Using HSE06 in VASP 6.6.1, we calculate the minimum direct gap of 10 crystals of three elements one by one until one comes within 0.20 eV of 3.00 eV. We start from the volume per atom of the candidates, which earlier calculations have already provided.

\begin{tabular}{lr}
\hline
candidate & volume per atom (Å³) \\
\hline
Si2Bi2O7 (Fd-3m) & 10.851 \\
Ga3In2As5 (Imm2) & 24.986 \\
CsNa2P (Heusler) & 27.153 \\
GaAsO3 (R3m) & 12.557 \\
ZnSiAs2 (I-42d) & 21.588 \\
Ga3InSb4 (P-43m) & 30.359 \\
ZnSnO3 (I4/mcm) & 11.714 \\
TaTlF8 (Amm2) & 13.969 \\
MgBe2N2 (P-3m1) & 7.516 \\
LiInS2 (R-3m) & 18.640 \\
\hline
\end{tabular}

For crystals of three elements, earlier results suggest that the volume per atom and the minimum direct gap tend to move in opposite directions: a larger volume per atom mostly means a smaller minimum direct gap. That guides which candidate to try.

We start with MgBe2N2, which gives 6.64 eV. To bring the value down, we choose a crystal with a larger volume per atom, namely ZnSiAs2 (21.588 Å³). The result is 1.82 eV. From the last two results, a straight line suggests a volume per atom of about 18.143 Å³. Among the remaining crystals, LiInS2 with 18.640 Å³ is closest. It gives 2.88 eV. So this crystal matches within the tolerance, and the search stops here.